The biaxial strain in the (0001) plane at which WC (WC type) attains a given minimum optical phonon frequency

Calculations with PET-OMat-S in UPET 0.3.1 serve to find the biaxial strain in the (0001) plane at which the minimum optical phonon frequency of WC (WC type) equals 578.91 cm⁻¹ within 1.00 cm⁻¹. No settings other than -1, -0.5, 0, +0.5 and +1 % were accessible to the calculations.

Starting at 0 %, the result is 565.93 cm⁻¹. Since the value is too low and one run leaves the direction open, the next run is at -1 %, giving 579.41 cm⁻¹. The result meets the target of 578.91 cm⁻¹ within the tolerance, so the search stops here.